Here we look for a crystal among 11 crystals that contain magnesium with a band gap of 2.56 eV, within 0.10 eV, calculating the band gap with LDA in SIESTA candidate by candidate.

The table below lists the formation energy of each candidate, taken from earlier calculations.

| candidate | formation energy (eV/atom) |
|---|---|
| K2Mg2SbAs (Imma) | −0.711 |
| MgAlGaO4 (Imma) | −3.042 |
| Mg5TeSe4 (I4/m) | −1.229 |
| Mg2AgSb (Heusler) | −0.152 |
| MgZnO2 (P3m1) | −2.460 |
| Mg2SbBr (R3m) | −0.671 |
| MgZnW2O8 (P2) | −2.712 |
| MgCdGe2As4 (I-4) | −0.137 |
| MgZn3P2S (P4/mmm) | −0.077 |
| Mg3ZnO4 (P-6m2) | −2.721 |
| MgSiSb2 (Pna2_1) | −0.010 |

In earlier results for crystals that contain magnesium, the ones with a higher formation energy mostly had a smaller band gap. This serves as a guide for the search.

First up is Mg2SbBr, with a result of 0.00 eV. That is too low, so the next candidate has a lower formation energy: Mg3ZnO4, with −2.721 eV/atom. It gives 2.52 eV. This meets the target: Mg3ZnO4, with 2.52 eV, found after two runs.